The task is to find which of 11 crystals of three elements has an electronic permittivity of 3.51, within 0.08. The electronic permittivity is calculated for one candidate at a time, with r2SCAN+D4 in the unnamed plane-wave code. We begin from the band gaps obtained in earlier calculations, shown for each candidate in the table that follows.

\begin{tabular}{lr}
\hline
candidate & band gap (eV) \\
\hline
Al3BN4 (P-43m) & 3.977 \\
Zn3CdS4 (P-43m) & 2.340 \\
LiGaSe2 (I-42d) & 2.755 \\
RbPF6 (R-3) & 8.664 \\
LaAlO3 (R-3c) & 4.395 \\
ZnCdTe2 (Pmc2\_1) & 1.449 \\
MgBe2N2 (P-3m1) & 4.821 \\
Ca2SiO4 (I4/mmm) & 4.916 \\
Mg3SeS2 (Cmcm) & 3.749 \\
SrSiO3 (cubic perovskite) & 3.871 \\
SrCaO2 (P4/mmm) & 3.854 \\
\hline
\end{tabular}

Since earlier results for crystals of three elements show that a larger band gap mostly comes with a lower electronic permittivity, we choose the next candidate with this in mind. Beginning with Al3BN4, we find an electronic permittivity of 4.48. Since the result is above the target, we turn to a crystal with a larger band gap, namely Ca2SiO4 (4.916 eV). It gives 3.50. This is the crystal we were looking for, so the search ends here after two runs.